Goal: find the biaxial strain in the (010) plane that gives WMo7N8 (Cm) a density of 10.12 g/cm³, to within 0.03 g/cm³. Method: r2SCAN in VASP 6.6.1. The setting is limited to a fixed set. It can take -3, -1.5, 0, +1.5 and +3 %, and nothing in between.

The search begins at +3 %, where the value is 9.50 g/cm³. So far the value is too low. Physics helps here: stretching a crystal usually lowers its density. The next run therefore uses 0 % and gives 9.91 g/cm³. A straight line through the last two runs reaches the target at about -1.5 %. The nearest available setting is -1.5 %. It gives 10.05 g/cm³. The direction is right, so we keep going. At -3 %, the result is 10.20 g/cm³. No setting meets the target. -3 % and -1.5 % are neighbours, and 10.12 g/cm³ lies between their results. Neither result is within the tolerance. The closest is -1.5 %, with 10.05 g/cm³. A straight line between the two results reaches 10.12 g/cm³ at about -2.2 %.